This section looks for the pressure at which the density of Co2Ni2GePb (P3m1) comes to 11.04 g/cm³ (to within 0.04 g/cm³). The calculations use PBEsol in CP2K 2026.2. Calculations can be run only at the following settings: 0, 2.5, 5 and 10 GPa.

At 2.5 GPa, the starting point, the result is 10.83 g/cm³. So far the result is too low. Given that pressure raises the density, the setting on the side indicated is 5 GPa, and it yields 11.02 g/cm³. This is within the tolerance of the target, and the search is complete.